Goal: find the pressure at which the volume per atom of BN (zinc blende) reaches 5.804 Å³, within 0.010 Å³. Calculations with WC in SIESTA. The grid of settings is fixed at 0, 4, 8, 12 and 16 GPa, so every run has to use one of these.

The starting run, at 12 GPa, yields 5.749 Å³.

As pressure lowers the volume per atom, a value that is too low calls for a step toward 4 GPa. That run gives 5.858 Å³.

The last two runs put the target at about 8.0 GPa on a straight line. The closest setting, 8 GPa, gives 5.803 Å³.

This result is close enough to 5.804 Å³, and the search ends.